There are 13 crystals that contain magnesium to choose from. We want one whose band gap is 0.91 eV, to within 0.20 eV. The band gap is calculated for each candidate in turn, with CP2K at the PBE level.

Each candidate comes with a known mean atomic mass, shown here.

```
candidate    structure  mean atomic mass (u)
MgPt         CsCl type                   110
Mg5Hg3        P6_3/mcm                    90
Mg4ZrHfO8         C2/m                    35
MgSn2O3         P2_1/m                    52
Mg3ZnIn2         P-62m                    61
Mg2Pb2Te3Se       Pmmm                   116
Mg4ZrTiO8         C2/m                    26
Mg2SeS            R-3m                    40
Mg2TiGeO6           R3                    27
MgZrB2O6           R-3                    23
MgZn4O5            I-4                    37
BaMgCl2F2         R-3m                    45
MgZnAl4O8        F-43m                    23
```

In earlier results for crystals that contain magnesium, candidates whose mean atomic mass is higher mostly have a band gap that is smaller. We rely on this when choosing.

We start with MgZnAl4O8. The result is 4.29 eV. Since the value is too high, we look for a higher mean atomic mass. Mg5Hg3 has 90 u. It gives 0.00 eV. Below target. The next choice is Mg3ZnIn2, with a lower mean atomic mass of 61 u. Its result is 0.00 eV. The value falls short. BaMgCl2F2 has a lower mean atomic mass, namely 45 u. We calculate it and get 2.56 eV. From a linear estimate, the target sits at a mean atomic mass of about 55 u. MgSn2O3 (52 u) is the closest candidate left. We get 0.96 eV. This crystal matches the target within the tolerance. The search is done.